Goal: the strain along [1-100] under uniaxial stress that brings the volume per atom of Sc2O3 (R-3c) to 11.634 Å³, within 0.006 Å³. Each run is a calculation with r2SCAN in the unnamed code. For reference, the settings that can be run are -3, -2, -1 and 0 %. Values in between cannot be computed directly.

At -3 % the result is 11.554 Å³. So far the result is too low. It is known that stretching a crystal usually gives it more volume. That points to -2 % as the next setting, and it gives 11.595 Å³.

A linear estimate from the last two points puts the target near -1.0 %. I run at -1 %, the closest setting, and get 11.635 Å³. This meets the target of 11.634 Å³ within the tolerance, which ends the search.

The runs described so far are listed below in the order in which they were done.

```
strain (%)	volume per atom (Å³)
-3	11.554
-2	11.595
-1	11.635
```